At which pressure does the lattice parameter a of Cs4Au6S5 (P31m) come to 10.1004 Å, within 0.0100 Å? I answered this with PBEsol calculations in the unnamed code. The available settings are 0, 0.5, 1 and 2 GPa. No runs are possible between or beyond these values.

The first run, at 0 GPa, gave 10.2363 Å. At this point the result was too high. It is known that pressure usually shortens the lattice parameters, and that told me which side to search on. The next setting was 1 GPa, with a result of 10.0959 Å.

Since this lies within the tolerance, no further runs were needed. The search took two runs in total. By interpolating between the runs, I place the exact target of 10.1004 Å at about 0.968 GPa.